The target is a minimum direct gap of 1.62 eV with a tolerance of 0.10 eV, among 12 crystals of four elements. Calculations use HSE06 in VASP 6.6.1, one candidate at a time. The crystal structures had been relaxed with PBE before these calculations. The candidates and their known mean atomic masses:

| candidate | mean atomic mass (u) |
|---|---|
| TaPb2BiO6 (Fm-3m) | 90 |
| Y2GaInN4 (P-42m) | 52 |
| CaIn2AsP (P6_3mc) | 75 |
| ZrHf2TiO8 (Cm) | 52 |
| Na2YAuI6 (Fm-3m) | 109 |
| AlGaInAs3 (Imm2) | 73 |
| Si2Ge3SnN8 (Pm) | 36 |
| Li2NbCo3O8 (R-3m) | 29 |
| Ge4PbTe3Se2 (I4mm) | 104 |
| La2SnPbO6 (R-3) | 70 |
| ScSb3Te3Se3 (Cm) | 103 |
| Zn2HgTe2S (P3m1) | 103 |

Earlier calculations on crystals of four elements show mean atomic masses and minimum direct gaps mostly moving in opposite directions: a higher mean atomic mass tends to come with a smaller minimum direct gap. The search relies on this. The first calculation, for CaIn2AsP, gives a minimum direct gap of 0.76 eV. This is too low, so the next candidate has a lower mean atomic mass: Y2GaInN4, at 52 u. It gives 1.60 eV. This is the crystal the search was looking for. It took two runs.